We look for the biaxial strain in the (001) plane that brings the band gap of CdCu2SnO4 (C2/m) to 0.336 eV, to within 0.010 eV, calculating with SCAN in VASP. The calculations start from structures that had already been relaxed with PBEsol. The settings available for the runs were -2, -1, 0, +1 and +2 %, and no others.

The search begins at 0 %, with a result of 0.405 eV. Since the value is too high and one run leaves the direction open, we add a run at -1 %, giving 0.472 eV. A straight line through the last two runs reaches the target at about +1.0 %. The nearest available setting is +1 %, which gives 0.335 eV. The result is within the tolerance, so the search is complete after three runs in total.